## Finding a crystal with a chosen minimum direct gap among crystals of four elements

Among 10 crystals of four elements, we want the one that reaches a minimum direct gap of 2.762 eV, within 0.200 eV. We compute the minimum direct gap with r2SCAN+D3(BJ)-ATM in the unnamed plane-wave code, one crystal after another. We know the volume per atom of every candidate from earlier calculations. The table shows them.

| candidate | structure | volume per atom (Å³) |
|---|---|---|
| Ba2TaBiO6 | R-3 | 15.7 |
| Hf2SiGeO8 | I-4m2 | 11.2 |
| Ga3InTeSe3 | P3m1 | 27.4 |
| ZnAlPS | R3m | 19.8 |
| NbReMoS6 | Cm | 18.4 |
| LaTaSi2O8 | I-4m2 | 11.7 |
| LaLuSc2O6 | R3 | 12.9 |
| CdMoTeO6 | P-42_1m | 14.0 |
| Na3LiNb4O12 | C2 | 13.3 |
| Li3AlGa2S6 | C2 | 19.4 |

If we look at earlier results for crystals of four elements, a larger volume per atom mostly comes with a smaller minimum direct gap. We choose the next candidate with that in mind.

We begin with CdMoTeO6 and get 3.588 eV.

That lands too high. We choose Ba2TaBiO6, which has a larger volume per atom of 15.7 Å³, and get 2.918 eV.

This crystal fits 2.762 eV, and the search ends here after two runs.